Problem: which of 8 crystals of space group Pmn2_1 has a density of states near the Fermi level of 0.200 states/eV per atom, within 0.006 states/eV per atom? We calculate the density of states near the Fermi level one candidate at a time, with HSE06 in the unnamed code. All crystal structures had been optimized with r2SCAN before the calculations.

For all candidates, the mean atomic mass is known in advance. The values are as follows.

| candidate | mean atomic mass (u) |
|---|---|
| AuSnSb | 145.81 |
| PtSnSb | 145.18 |
| CuSnSb | 101.34 |
| NiPdSi2 | 55.32 |
| CoNiSi2 | 43.45 |
| NiPtSi2 | 77.49 |
| NiSnSb | 99.72 |
| TiNiSi2 | 40.68 |

For crystals of space group Pmn2_1, earlier results link the mean atomic mass to the density of states near the Fermi level. A higher mean atomic mass mostly comes with a higher density of states near the Fermi level. The search follows this trend. The search begins with NiSnSb, which gives 0.253 states/eV per atom. Too high. Next comes NiPtSi2, with a lower mean atomic mass of 77.49 u. It yields 0.201 states/eV per atom. The tolerance is met. We have found the crystal after two runs.